Determination of the strain along [1-100] under uniaxial stress that yields a target band gap in Si3N4 (P6_3/m)

For Si3N4 (P6_3/m), the strain along [1-100] under uniaxial stress is sought that yields a band gap of 4.19 eV, with a tolerance of 0.01 eV. Answers are obtained from PBE calculations carried out with GPAW. In the present work, only the settings -1, 0, +1 and +2 % were accessible to calculation.

We begin at 0 %, which gives 4.24 eV.
The value lies above the target. To establish the direction of change, a second run at +1 % is made, giving 4.29 eV.
A linear estimate based on the last two runs places the target near -1.0 %. The closest available setting is -1 %, which yields 4.19 eV.
With 4.19 eV at -1 %, the target of 4.19 eV is reached after three runs.